Which thickness of a film with (100) faces gives Mo2AsP (Pmn2_1) a work function of 4.581 eV, within 0.009 eV? Runs with r2SCAN in VASP 6.6.1 are used to find it. Geometries were taken from a PBEsol relaxation done beforehand. Runs are available only at 4.9, 6.5, 8.2 and 9.8 Å.

Starting at 6.5 Å, the calculation gives 4.401 eV. This is too low. One run does not show which way to go, so a second run is made at 8.2 Å. It gives 4.400 eV. The last change took the value further from the target. The next setting is 4.9 Å. There the value is 4.580 eV. This is within the tolerance of the target, so the search stops.